Among 16 point defects in crystals that contain magnesium, one with a substitution energy of 3.262 eV, within 0.200 eV, was searched for by calculating candidates one by one with r2SCAN in VASP.

Values of the change in volume per atom from earlier calculations are available for all candidates and are collected in the table below.

| candidate | crystal structure | defect | change in volume (%) |
|---|---|---|---|
| Mg2TiGeO6 | R3 | Ga-doped, cell of 40 atoms | 0.7 |
| Mg2Ge | antifluorite | Sn-doped, cell of 48 atoms | 1.2 |
| MgHg2Te2S | P3m1 | Sb-doped, cell of 24 atoms | 3.7 |
| MgIn7 | Fm-3m | Cd-doped, cell of 32 atoms | 0.4 |
| Mg2Si | antifluorite | P-doped, cell of 24 atoms | -1.0 |
| Mg5Te3Se2 | R-3m | In-doped, cell of 30 atoms | 1.5 |
| MgHgTeSe | R3m | Sb-doped, cell of 28 atoms | 1.1 |
| Mg2SeS | R3m | Sb-doped, cell of 28 atoms | 2.4 |
| Sr5Mg | R32 | Zr-doped, cell of 24 atoms | -4.0 |
| MgZn2 | cubic Laves | Hf-doped, cell of 24 atoms | 0.1 |
| Mg2Cd3Te5 | R3m | In-doped, cell of 30 atoms | 1.6 |
| Na2MgC2O6 | R-3 | B-doped, cell of 44 atoms | 0.8 |
| Mg2InAgTe4 | I-42m | Ge-doped, cell of 32 atoms | -0.5 |
| MgSiAs2 | I-42d | Te-doped, cell of 32 atoms | 1.9 |
| Mg4ZnO5 | R-3m | Ag-doped, cell of 40 atoms | 1.7 |
| MgScGaO4 | R3m | Al-doped, cell of 28 atoms | 0.2 |

Among point defects in crystals that contain magnesium, a larger change in volume per atom has mostly gone with a higher substitution energy in earlier results. The search was guided by this relation.

We began with Te-doped MgSiAs2, whose substitution energy comes out as 1.270 eV.

Being too low, the value calls for a larger change in volume per atom. For Sb-doped MgHg2Te2S, with 3.7 %, the result is 3.320 eV.

No other candidates were needed, because this crystal meets the target of 3.262 eV within the tolerance.